The question was at which pressure the Fermi velocity of NiCu (R-3m) would come to 3.95 ×10⁵ m/s, with a tolerance of 0.01 ×10⁵ m/s. Calculations with LDA in FLEUR were used to answer it. Before these calculations, the structures were relaxed with PBEsol. Only the settings 0, 2, 4 and 6 GPa were accessible to the calculations.

At 0 GPa, the first calculation gave 3.90 ×10⁵ m/s. The opening run sat at one end of the range of settings, and its result was too low. That left settings on one side only, and the run at 4 GPa that followed gave 3.99 ×10⁵ m/s. The last two runs, joined by a straight line, pointed to about 2.2 GPa. The next run was therefore made at 2 GPa, the nearest available setting, and gave 3.95 ×10⁵ m/s. With this result inside the tolerance, the search was complete after three runs.